At which pressure does the density of MgCu2 (cubic Laves) reach 6.1 g/cm³, within 0.1 g/cm³? Calculations with PBE in SIESTA 5.4.2 answer this. At settings other than 0, 5, 10 and 15 GPa, no runs can be done.

First run: 0 GPa, giving 5.8 g/cm³.

It is known that pressure raises the density. With the current value too low, that points to 5 GPa, and the run there gives 6.1 g/cm³. After two runs, 5 GPa gives 6.1 g/cm³, which meets the target of 6.1 g/cm³.